The aim was a lattice parameter a of 4.054 Å for ZnCdSeS (P3m1), with a tolerance of 0.005 Å, reached by varying the pressure. All runs were done in VASP 6.6.1 at the PBE level. Runs were available for 0, 1, 2 and 4 GPa, and only for these.

Starting at 0 GPa, the calculation returned 4.106 Å. 2 GPa was run next and gave 4.055 Å. It lay on the side indicated by physics, since pressure usually shortens the lattice parameters and the value so far had been too high. This was within the tolerance, and the search ended after two runs.